The aim of this search is the strain along [0001] under uniaxial stress that brings the density of states near the Fermi level of Al4Ir2Ru2Mo (P3m1) to 0.647 states/eV per atom within 0.005 states/eV per atom. All runs use SCAN in VASP 6.6.1. I can only run calculations at the following settings: -1.5, 0, +1.5 and +3 %.

I started at 0 %, which gives 0.703 states/eV per atom. This is too high. One run does not tell me which direction to go, so I made a second run at -1.5 %, which gives 0.739 states/eV per atom. Drawing a straight line through the last two results, I estimate the target at roughly +2.3 %. I ran the closest available setting, +3 %, and got 0.647 states/eV per atom. This meets the target within the tolerance, so I concluded the search after three runs.